Which of these 9 crystals of three elements has a maximum zone-centre phonon frequency without LO shift of 282.21 cm⁻¹, to within 20.00 cm⁻¹? To find out, we calculate the maximum zone-centre phonon frequency without LO shift for one candidate at a time, using r2SCAN+rVV10 in the unnamed code.

For each candidate, the volume per atom is already known from earlier calculations. The table that follows lists them.

```
candidate       volume per atom (Å³)
ZnSn3O4 (I4mm)                 16.63
K5AgS3 (P-62m)                 31.69
Sb2Te2S (R3m)                  29.55
BaSnO2 (P4mm)                  18.01
CdPbI4 (P3m1)                  38.84
Hg2TeSe (R3m)                  31.85
CrMoS4 (P-6m2)                 17.17
In2GeTe4 (R3m)                 29.92
MgPbO3 (R3c)                   11.93
```

When we choose among the candidates, a pattern from earlier results helps. In crystals of three elements, those with a larger volume per atom mostly have a lower maximum zone-centre phonon frequency without LO shift.

First we take In2GeTe4, for which the maximum zone-centre phonon frequency without LO shift is 192.41 cm⁻¹.

Too low, so next comes Sb2Te2S with a smaller volume per atom of 29.55 Å³, giving 217.68 cm⁻¹.

Too low. So the next pick has a smaller volume per atom. BaSnO2, with 18.01 Å³, gives 356.56 cm⁻¹.

Here the search stops without a result. If we follow the rule that guided it and look at the values gathered so far, the volume per atom we are after should be between 18.01 Å³ and 29.55 Å³. No untried candidate sits inside those bounds. Of all the crystals we computed in three runs, Sb2Te2S came closest, with a value of 217.68 cm⁻¹.